Which of 16 crystals that contain lead has a band gap of 4.0 eV, within 0.1 eV? Runs with HSE06 in VASP test one candidate at a time. These calculations start from structures relaxed with another method, PBEsol. The mean atomic mass is already known for each candidate:

```json
[
  {"candidate": "Cd3Pb5O8 (Imm2)", "mean atomic mass (u)": 93.8},
  {"candidate": "ScPb2SbO6 (P4/mmm)", "mean atomic mass (u)": 67.7},
  {"candidate": "ZnHg2PbTe4 (Pmm2)", "mean atomic mass (u)": 148.0},
  {"candidate": "ZrHfTi2Pb4O12 (I4mm)", "mean atomic mass (u)": 69.3},
  {"candidate": "NbPb2SbTe6 (P-3m1)", "mean atomic mass (u)": 139.5},
  {"candidate": "SrZrTiPbO6 (F-43m)", "mean atomic mass (u)": 53.0},
  {"candidate": "KPbSb (P4/nmm)", "mean atomic mass (u)": 122.7},
  {"candidate": "GaGePbH (P3m1)", "mean atomic mass (u)": 87.6},
  {"candidate": "Cs2CdPbI6 (Fm-3m)", "mean atomic mass (u)": 134.7},
  {"candidate": "V2PbO6 (Pnma)", "mean atomic mass (u)": 45.0},
  {"candidate": "ScPb2BiO6 (P4/mmm)", "mean atomic mass (u)": 76.4},
  {"candidate": "PbBrF (P4/nmm)", "mean atomic mass (u)": 102.0},
  {"candidate": "Pb3TeSe2 (P2_1/m)", "mean atomic mass (u)": 151.2},
  {"candidate": "Pb2SeS (P-3m1)", "mean atomic mass (u)": 131.4},
  {"candidate": "Sr2ZrPbO6 (Pmm2)", "mean atomic mass (u)": 57.0},
  {"candidate": "MnFePb4Te2Se4 (P3m1)", "mean atomic mass (u)": 125.9}
]
```

The choice uses a trend seen before in crystals that contain lead. Crystals of this kind with a higher mean atomic mass mostly have a smaller band gap. Run 1 is for ZnHg2PbTe4. It gives 0.7 eV. The last result is too low, so the search moves to a lower mean atomic mass. ScPb2SbO6 (67.7 u) gives 3.4 eV. A straight line through the last two results puts the target at a mean atomic mass of about 49.9 u. Of the candidates left, SrZrTiPbO6 comes nearest with 53.0 u, and it gives 4.0 eV. This crystal meets the target. The search is complete.